The volume per atom of Ga2AsP (Cm) is to reach 21.79 Å³, within 0.05 Å³, by a suitable choice of biaxial strain in the (010) plane. Calculations with r2SCAN in the unnamed code find it. The available settings are limited to 0, +1, +2 and +3 %.

Start at 0 %: the result is 21.45 Å³. So far the result is too low, and stretching a crystal usually gives it more volume. This points to +2 %, which gives 22.11 Å³. By a straight line through the last two runs, the target lies at about +1.0 %. Running +1 %, the closest available, yields 21.78 Å³. Close enough to 21.79 Å³, within the tolerance. Done.